Screening crystals that contain silver by maximum zone-centre phonon frequency without LO shift

The question was which of 12 crystals that contain silver has a maximum zone-centre phonon frequency without LO shift of 318 cm⁻¹, within 7 cm⁻¹. I calculated the maximum zone-centre phonon frequency without LO shift one candidate at a time with MACE-MPA-0 in MACE 0.3.16.

Here is the mean nearest-neighbour distance for each candidate, taken from earlier calculations:

```
candidate,structure,mean nearest-neighbour distance (Å)
Zn2GaAgO4,P2/m,2.03
Co3Ag3Sn2,R3m,2.62
Cu3AgRh2,Pm,2.62
Mg2InAgS4,I-42m,2.49
InCd2Ag4Pd,R-3m,2.86
Al7GaAg4,R3m,2.65
AlAg,Fd-3m,2.82
In3Ag3SnSb,Pmm2,2.98
Nb2Co3Ag,R-3m,2.56
AgAuBi8,C222,3.02
TiAlNiAg,P4mm,2.60
Al3Ag,Cu3Au type,2.87
```

Earlier results for crystals that contain silver show that those with a larger mean nearest-neighbour distance mostly have a lower maximum zone-centre phonon frequency without LO shift, so I used that to guide the choice. Co3Ag3Sn2 came first and gave 200 cm⁻¹. That is too low, so the next candidate needed a smaller mean nearest-neighbour distance: Mg2InAgS4, with 2.49 Å. It gave 313 cm⁻¹. This one fits, and the search ended after two runs.